# Dependence of the in-plane stress of Ba2SnPbO6 (P4/mmm) on biaxial strain in the (001) plane

This section determines the biaxial strain in the (001) plane at which the in-plane stress of Ba2SnPbO6 (P4/mmm) reaches −3.2 GPa, within 0.3 GPa. The question is answered by calculations with r2SCAN in VASP. For this purpose, computations are limited to the values -1, -0.5, +0.5 and +1 %.

The first run, at +0.5 %, gives 1.4 GPa. It is known that more stretching needs more tensile stress. As the value at this stage is too high, the search proceeds to −1 %, which gives −3.1 GPa. This agrees with the target within the tolerance, so no further calculation is required.